The question is which of 16 crystals of space group P3m1 has a c-axis Drude plasma energy of 3.90 eV, within 0.20 eV. The c-axis Drude plasma energy is calculated for one candidate at a time with PBEsol in the unnamed plane-wave code.

From earlier calculations, the volumes per atom of the candidates are as follows.

\begin{tabular}{lr}
\hline
candidate & volume per atom (Å³) \\
\hline
TiAgIrRu & 14.89 \\
ZrMoN & 13.79 \\
TiNbC & 13.21 \\
NbMoSi & 16.14 \\
Ga2Cu3Ag & 13.71 \\
Ag2RhIr & 15.10 \\
InAu2Pd & 17.49 \\
GaCu & 13.84 \\
In2Cu3Ag & 16.16 \\
MoSi2C3 & 11.09 \\
AlCuAg & 14.54 \\
NiCuRu2 & 12.37 \\
Al3NiAg & 15.30 \\
AlWCN & 11.73 \\
NbMo2CN2 & 10.27 \\
TiMoC & 12.29 \\
\hline
\end{tabular}

Earlier results for crystals of space group P3m1 show that those with a larger volume per atom mostly have a higher c-axis Drude plasma energy, and this guides the choice.

For Ag2RhIr, the first candidate, the c-axis Drude plasma energy comes out as 4.71 eV. Too high. Next comes GaCu, whose volume per atom is smaller, at 13.84 Å³, and its result is 8.07 eV. With GaCu, the result moves away from the target, so the volume per atom cannot be all that matters. The search proceeds. With the result too high, NbMo2CN2 is chosen for its smaller volume per atom of 10.27 Å³. It yields 3.23 eV. Drawing a straight line through the two latest results gives a volume per atom of about 10.76 Å³. Among the remaining crystals, MoSi2C3 (11.09 Å³) is nearest, with a result of 1.36 eV. Against the rule of thumb, MoSi2C3 takes the result further from the target. The volume per atom alone does not decide, and the search goes on. Since the result is below the target, the next candidate has a larger volume per atom. The choice is TiNbC (13.21 Å³), which gives 3.99 eV. This crystal is the one the search was looking for, found after five runs.